At what biaxial strain in the (001) plane does Al4SbAs3 (P-43m) attain a band gap of 2.096 eV, to within 0.008 eV? Calculations with PBE0 in PySCF are used to answer this. The geometries were taken from an earlier relaxation with PBEsol. Within this study, a crystal can be evaluated at 0, +0.75, +1.5 and +2.25 % only.

A first calculation is made at +2.25 % and returns 1.944 eV. The first run used the extreme setting, and the value it gave is too low. Only settings on one side of the range remain, so +1.5 % is tried next. It gives 1.996 eV. A straight line through the last two results reaches the target at about +0.06 %. The nearest available setting, 0 %, gives 2.097 eV. The result lies within the tolerance, so the search is concluded.

For reference, all runs discussed so far are collected below, in chronological order.

```
strain (%),band gap (eV)
2.25,1.944
1.5,1.996
0,2.097
```